### Determination of the biaxial strain in the (10-10) plane at which ZnS (P6_3mc) attains a prescribed strain normal to the plane

The biaxial strain in the (10-10) plane at which the strain normal to the plane of ZnS (P6_3mc) attains 1.09 %, to within 0.10 %, is to be determined. For this purpose, calculations are carried out with PBEsol using VASP 6.6.1. The settings open to calculation are restricted to -1.6, -0.8, +0.8 and +1.6 %.

The search is begun at −0.8 %, where 0.69 % is obtained. Because the current result is too low and a crystal that is stretched in a plane usually gets thinner across it, the search proceeds to −1.6 %. The value found there is 1.40 %. Between −1.6 % and −0.8 %, which are adjacent among the available settings, the result passes through the target of 1.09 %. Neither setting, however, gives a value within the tolerance. The nearest value, 1.40 %, is found at −1.6 %, and a straight line between the two results meets the target at about −1.25 %.